Screening crystals that contain indium for a target estimated Vickers hardness

Out of 9 crystals that contain indium, the goal is one with an estimated Vickers hardness of 5.63 GPa, within 0.30 GPa. Candidates are calculated one after another with PBEsol in Quantum ESPRESSO 7.5. From earlier calculations we already know the bulk modulus of each candidate:

| candidate | structure | bulk modulus (GPa) |
|---|---|---|
| InAlN2 | P-4m2 | 166.75 |
| InP | wurtzite | 66.95 |
| Al2InAsP2 | Imm2 | 75.35 |
| Al2InBN4 | P-42m | 209.88 |
| InSb | wurtzite | 43.10 |
| GaIn3Sb4 | Amm2 | 43.89 |
| GaInN2 | Cm | 157.68 |
| AlInAsP | P3m1 | 69.43 |
| Ga2In2AsP3 | Amm2 | 71.41 |

Earlier results for crystals that contain indium show that those with a higher bulk modulus mostly have a higher estimated Vickers hardness. That is a useful guide when choosing the next candidate.

Starting with Al2InBN4, the result is 17.74 GPa. That is too high, so the next candidate should have a lower bulk modulus: InP, with 66.95 GPa. It gives 4.80 GPa. A linear estimate from the last two results suggests a bulk modulus of about 76.12 GPa. Among those left, Al2InAsP2 is closest with 75.35 GPa. Its result is 5.84 GPa. So this crystal is the one, found after three runs.